Calculations in VASP with PBE give the effective electron mass of one candidate at a time. The search covers 11 crystals that contain tin. The target is 0.20 mₑ, within 0.01 mₑ. The structures were relaxed beforehand with r2SCAN, a different method. Earlier calculations give the band gap of each candidate. The table lists them.

```
candidate           band gap (eV)
GeSnTeSe (R3m)               0.39
SiSn3O8 (P2)                 1.79
HfSi2SnO8 (I-4)              3.07
Sn3N4 (Fd-3m)                0.50
ZnAg2SnS4 (Pmn2_1)           0.44
Zn2SiSnN4 (Pc)               1.59
ZnCdSnO3 (Pmm2)              0.48
SnSiO4 (Pnc2)                2.64
SnSiO4 (P2_1)                3.19
GeSn5N8 (Pm)                 0.33
HfGe2SnO8 (I-4)              2.50
```

A rule from earlier results applies to crystals that contain tin. Those with a larger band gap mostly have a larger effective electron mass. So the band gap guides the choice. First up: Sn3N4, with an effective electron mass of 0.09 mₑ. That is too low. So a crystal with a larger band gap comes next: Zn2SiSnN4, whose band gap is 1.59 eV. It gives 0.20 mₑ. This is within the tolerance. It is the crystal we were looking for.